## Matching a wanted minimum direct gap within a set of crystals of space group R3m

The target is a minimum direct gap of 2.244 eV, within 0.100 eV. There are 13 crystals of space group R3m to choose from. Each is calculated in turn with BLYP in VASP. These calculations start from structures relaxed with a different method, PBEsol.

The following table lists the candidates with their mean atomic mass, known beforehand.

| candidate | mean atomic mass (u) |
|---|---|
| AlInCdO4 | 45 |
| ScBAsP | 40 |
| GeTe | 100 |
| Ga5AsP4 | 55 |
| ScAlN2 | 25 |
| ZrSi2N4 | 29 |
| GeS | 52 |
| In5AsP4 | 77 |
| Al5AsP4 | 33 |
| YZnGaO4 | 41 |
| Al2GaIn2P5 | 51 |
| BaSrZr2O6 | 50 |
| KNbO3 | 36 |

For crystals of space group R3m, earlier results link the mean atomic mass and the minimum direct gap. A higher mean atomic mass mostly means a smaller minimum direct gap. The choice of candidates follows this rule.

1. Al2GaIn2P5 is the first candidate. It gives 1.074 eV.
2. This is too low, so the next candidate has a lower mean atomic mass: ZrSi2N4, with 29 u. It gives 2.292 eV.

This matches the target of 2.244 eV. The search stops with this crystal.